This section follows a search for the pressure at which the density of YSc2N3 (P-3m1) equals 4.949 g/cm³ within 0.010 g/cm³, using PBE in Quantum ESPRESSO. Runs exist for 0, 3, 6 and 12 GPa and for no other settings, so the question has to be answered on this grid.

The first run, at 12 GPa, gives 5.164 g/cm³. As pressure raises the density, and the present value is too high, the search moves towards 6 GPa. With this setting we obtain 5.024 g/cm³. Drawing a straight line through the last two results, we expect the target near 2.8 GPa. We run the closest available setting, 3 GPa, and obtain 4.949 g/cm³. The result therefore meets the target of 4.949 g/cm³ within the tolerance, and we end the search.

All of the runs discussed so far are collected in the following table in the order they were carried out.

| pressure (GPa) | density (g/cm³) |
|---|---|
| 12 | 5.164 |
| 6 | 5.024 |
| 3 | 4.949 |